Which strain along [0001] under uniaxial stress gives Hf3CN2 (P-3m1) a uniaxial stress of 4.243 GPa, within 0.800 GPa? Calculations with LDA in VASP will tell us. Before guessing, remember that the setting can only be -2, -1, +1 and +2 %, because those are the runs we are able to do.

Our first run is at -1 %, and it returns -4.085 GPa.

So far the result is too low. We know that more stretching needs more tensile stress. That points us to +1 %, which comes out at 3.843 GPa.

So we are within the tolerance of the target and can stop here.